**Finding the pressure that gives As4SeO (Pc) the wanted lattice parameter b**

For As4SeO (Pc), we search for the pressure that gives a lattice parameter b of 10.784 Å within 0.020 Å, calculating each setting with r2SCAN+D3(BJ) in VASP. Keep in mind that calculations are available only at 0, 1, 2, 3 and 4 GPa, so the answer has to be one of these settings.

The first run, at 3 GPa, gives 10.559 Å. So far the result is too low. Recall that pressure usually shortens the lattice parameters. Following that, we try 2 GPa next and obtain 10.659 Å. From the last two runs, a linear estimate gives roughly 0.8 GPa. The closest available choice is 1 GPa, where we find 10.780 Å. This meets the target of 10.784 Å within the tolerance, so no further runs are needed.